Finding the share of Sr replaced by Pb that gives SrSe (rock salt) a chosen density

Using PBEsol in VASP 6.6.1, we look for the share of Sr replaced by Pb that brings the density of SrSe (rock salt) to 7.3 g/cm³, within 0.2 g/cm³. The set of allowed settings is limited to 0, 25, 50, 75 and 100 %.

The search begins with a run at 0 %, which gives 4.6 g/cm³. The first run was made at an extreme setting, and the result was below the target. This leaves settings on one side only. We therefore try 50 % next and obtain 6.4 g/cm³.

A linear estimate from the last two runs puts the target near 75 %. The nearest setting we can use is 75 %. It gives 7.4 g/cm³. That is close enough to 7.3 g/cm³, and no further runs are needed.